Using PET-OMat-S in UPET, we calculate the density of 11 crystals of three elements, one at a time, until we find one at 8.85 g/cm³ within 0.30 g/cm³.

We already know the mean atomic mass of all candidates, as the following table shows.

```
candidate          mean atomic mass (u)
Cu2SeS (P3m1)                      59.5
Al4GaCo5 (P4/mmm)                  47.2
Ta2Nb3N5 (C2/m)                    71.1
Zr3VN4 (Cmmm)                      47.6
Ca5ZnO6 (P2/m)                     30.1
Co2NiPt3 (C2/m)                   127.0
HfTi4N5 (Immm)                     44.0
Hf3NiSi4 (Pm)                      88.3
Al8P3N5 (P3m1)                     23.7
ZrSnSe4 (P-4m2)                    87.6
Ag3SiP7 (P2_1/m)                   51.7
```

We can use what earlier results tell us about crystals of three elements. In these, the ones with a higher mean atomic mass mostly also have a higher density, and this steers the search.

Starting with HfTi4N5, we find a density of 7.24 g/cm³. Too low. The next candidate should have a higher mean atomic mass, so we pick Cu2SeS, with 59.5 u, and get 5.32 g/cm³. Here the rule of thumb did not hold, since Cu2SeS moved the result away from the target. The mean atomic mass is only part of the picture, and the search continues. We are too low, which points to a crystal with a higher mean atomic mass. With 88.3 u, Hf3NiSi4 fits, and it gives 9.02 g/cm³. That makes this crystal the one we wanted, and the search is done.